At which strain along [0001] under uniaxial stress does the maximum zone-centre phonon frequency without LO shift of NbN (NiAs type) reach 649 cm⁻¹, within 1 cm⁻¹? This is answered with PET-OMAD-S calculations in UPET. The available settings are -1, 0, +1 and +2 %. Runs at other values are not possible.

We start at 0 % and obtain 656 cm⁻¹. The result lies above the target. To find the direction, a second point is calculated at +2 %. It gives 641 cm⁻¹.

Drawing a straight line through the last two points puts the target near +0.9 %. We run at +1 %, the closest setting, and get 649 cm⁻¹. This is within the tolerance, so the search stops here.